### Effective electron mass of B2O3 (R-3c) as a function of number of layers

Problem: find the number of layers for which the effective electron mass of B2O3 (R-3c) equals 0.576 mₑ within a tolerance of 0.003 mₑ. Calculations use rev-vdW-DF2 in VASP. Consider only 1, 2, 3 and 4 layers, since runs at any other setting are not possible here.

At 2 layers, the calculation yields 0.596 mₑ.

The value is above the target, and a single point gives no direction. We therefore try 4 layers, which gives 0.568 mₑ.

Since the target falls between the values at 2 layers and 4 layers, we try 3 layers, which lies in between, and obtain 0.576 mₑ.

The target is met at 3 layers, where the calculation gives 0.576 mₑ. This required three runs.